This section records a search among 10 crystals of space group R-3 for one with a minimum direct gap of 2.54 eV, with a tolerance of 0.09 eV. Candidates are calculated one after another with PBEsol using FLEUR.

The mean atomic mass of each candidate is already known and is listed below.

| candidate | mean atomic mass (u) |
|---|---|
| MgTiAl2O6 | 22 |
| Ca2ScBiO6 | 43 |
| Ba2ScBiO6 | 62 |
| MgSiO3 | 20 |
| NaNbO3 | 33 |
| In6WO12 | 56 |
| MgSnO3 | 38 |
| MgGeO3 | 29 |
| LiAsO3 | 26 |
| TaNbAg2O6 | 59 |

In earlier results for crystals of space group R-3, a smaller minimum direct gap was mostly found where the mean atomic mass was higher. This relation, limited to crystals of space group R-3, is used to select candidates.

The first calculation, for In6WO12, yields 2.15 eV. This is too low, so the next candidate has a lower mean atomic mass: Ca2ScBiO6, with 43 u. It gives 2.52 eV. The search therefore ends here, after two runs, with this crystal as the answer.